# Finding the share of Se replaced by S that sets the transverse speed of sound of Ga2CuPSe2 (I-4m2)

For Ga2CuPSe2 (I-4m2), the share of Se replaced by S is adjusted until the transverse speed of sound comes to 2.73 km/s, within 0.02 km/s. The transverse speed of sound is calculated with PBEsol in the unnamed plane-wave code. Runs are available only at 0, 25, 50, 75 and 100 %.

The first run, at 50 %, gives 2.84 km/s. This is too high. One run does not show which way to go, so a second run is made at 25 %. It gives 2.74 km/s. This value lies close enough to the target of 2.73 km/s. The search is complete.